The aim here is to find the pressure that gives ZnAlGaS4 (I-4) a minimum direct gap of 4.948 eV, within 0.006 eV. I ran the calculations with GLLB-SC in GPAW. All structures come from an earlier relaxation with r2SCAN, and I used them as they were. Runs can be done at 0, 0.5, 1 and 2 GPa and at no other setting.

My first run was at 0.5 GPa. It gave 4.865 eV.

The result lies below the target, but one run says nothing about the direction, so I added a run at 2 GPa. That gave 4.951 eV. Since this lies within the tolerance, no further runs were needed. The search took two runs in total.